**Mg6SbPN2 (P4/mmm): strain along [110] under uniaxial stress required for a given minimum direct gap**

For Mg6SbPN2 (P4/mmm), the strain along [110] under uniaxial stress giving a minimum direct gap of 1.128 eV, to within 0.010 eV, was sought through a series of calculations with WC in SIESTA 5.4.2. The geometries used here came from an earlier relaxation with PBEsol. Only the settings -3.6, -2.4, -1.2 and 0 % were open to calculation.

At 0 %, the starting point, the result was 1.298 eV. The value from the first run was too high, and that run had already used a setting at the limit of the range. This left settings on one side only. The run with −2.4 % gave 1.126 eV. The result at −2.4 %, 1.126 eV, met the target of 1.128 eV, which ended the search after two runs. Interpolating between the runs, exactly 1.128 eV would have been reached at about −2.37 %.